We search 12 crystals of space group I4/mmm for an effective hole mass of 1.07 mₑ within 0.08 mₑ, computing one candidate at a time with PBE in VASP 6.6.1. We start from known values. The next table gives the minimum direct gap of each candidate from earlier work.

```
candidate	minimum direct gap (eV)
NaAgSe	2.0
NaAgO	1.4
NaAgS	2.5
Mg5Cd2O7	2.3
Mg5Zn2O7	3.2
Y2Sc2InN5	0.3
SnPb4Te5	0.6
ScAg3Cl4F2	2.8
Pb3SeS2	0.4
Li4AgF5	2.6
Na4BrCl3	4.7
Na3AuBr4	2.0
```

The choice follows a trend from earlier results for crystals of space group I4/mmm. Where the minimum direct gap is larger, the effective hole mass is mostly larger as well.

1. For Na3AuBr4, the first candidate, you obtain 0.56 mₑ.
2. That is too low, so the next candidate has a larger minimum direct gap: Li4AgF5, with 2.6 eV. It gives 1.04 mₑ.

That matches the target of 1.07 mₑ, and the search ends after two runs.